Search over biaxial strain in the (010) plane for a target density in TaNbAsP (Cm)

Using PBE in VASP, we searched for the biaxial strain in the (010) plane that brings the density of TaNbAsP (Cm) to 9.542 g/cm³, with a tolerance of 0.010 g/cm³. The calculations could only be carried out at -2.25, -1.5, -0.75 and 0 %, so the answer has to be read from these settings.

The search opened with a run at 0 %, which gave 9.389 g/cm³. The value obtained so far was too low, and since stretching a crystal usually lowers its density, the search moved to -0.75 %, which gave 9.464 g/cm³.

A linear estimate from the latest two points places the target at roughly -1.53 %, and the run at the nearest setting, -1.5 %, returned 9.540 g/cm³. Since this is within the tolerance, the search was complete.